# Matching a wanted effective electron mass within crystals of space group R-3

One candidate at a time, rSCAN calculations in VASP give the effective electron mass of 9 crystals of space group R-3, until one reaches 0.70 mₑ within 0.03 mₑ. Known from earlier work, the band gap of each candidate is shown below.

```
candidate  band gap (eV)
LiBiO3               1.6
SnPbBi2O6            2.0
MgAg2C2O6            1.9
CaSnB2O6             4.7
Ba2LaSbO6            4.9
Na2MgC2O6            5.2
Li2MgC2O6            5.2
CaSnO3               3.7
CdSnO3               1.8
```

Within crystals of space group R-3, earlier results link a larger band gap to a larger effective electron mass in most cases. This points the search to the next candidate.

The calculation for CdSnO3, the first candidate, gives 0.20 mₑ. The result is below the target. We turn to CaSnO3, whose band gap is larger at 3.7 eV, and obtain 0.39 mₑ. The last value is too low. A larger band gap points to CaSnB2O6, at 4.7 eV, which gives 0.68 mₑ. The search stops here, since this crystal meets the requirement. It took three runs.